### Screening crystals that contain ruthenium by density of states near the Fermi level

Among 8 crystals that contain ruthenium, the one with a density of states near the Fermi level of 0.72 states/eV per atom, within 0.03 states/eV per atom, is sought. The density of states near the Fermi level is calculated for one candidate at a time, with PBE in VASP 6.6.1.

The mean atomic mass is already known for each candidate. It is listed below.

| candidate | mean atomic mass (u) |
|---|---|
| Sc2AlRuO6 (R3) | 31 |
| Zr2RuN3 (P-3m1) | 54 |
| NiRu3Si4 (R3) | 59 |
| Cu3Ru (Pmmm) | 73 |
| Nb2Ru3 (R-3m) | 98 |
| Ni2CuRu (P-6m2) | 71 |
| Co3Ni2Ru (P-3m1) | 66 |
| AlCoRu (I4mm) | 62 |

Among crystals that contain ruthenium, a higher mean atomic mass has mostly been found together with a higher density of states near the Fermi level. The choice of candidates is guided by this.

For NiRu3Si4, taken first, a density of states near the Fermi level of 0.68 states/eV per atom is found. The result is too low. A higher mean atomic mass is therefore sought. AlCoRu is chosen (62 u), and it gives 0.74 states/eV per atom. The target of 0.72 states/eV per atom is met by this crystal. The search stops here.